## Which strain along [001] under uniaxial stress gives the wanted mean nearest-neighbour distance for Ca (fcc)

To find the strain along [001] under uniaxial stress that gives Ca (fcc) a mean nearest-neighbour distance of 3.894 Å (within 0.002 Å), I ran SevenNet with SevenNet-0 at several settings. The calculations can only be done at -3, -2, -1 and 0 %, so those are the values to pick from.

I started at 0 %. That gave 3.907 Å. The value so far is too high. We know that stretching a crystal usually moves its atoms apart. So I tried -2 % next. It gives 3.883 Å. From the last two runs, a linear estimate gives roughly -1.1 %. So I ran -1 %, the nearest setting. That gave 3.895 Å. This lies within the tolerance of the target. The search took three runs.